Using PySCF 2.15.1 with LDA, we determine the number of layers at which the minimum direct gap of SnS2 (P6_3mc) comes to 1.48 eV, allowing a tolerance of 0.02 eV. The geometries were taken from a preceding relaxation with PBE+D3(BJ). Runs are limited to 1, 2, 3 and 4 layers, and no intermediate settings are available.

Starting at 1 layer, we obtain 1.74 eV. At the extreme setting used first, the value was too high. Settings on one side are therefore the only ones left, and 3 layers was tried next. It gave 1.47 eV. The deviation from the target is now within the tolerance. In all, two runs were made.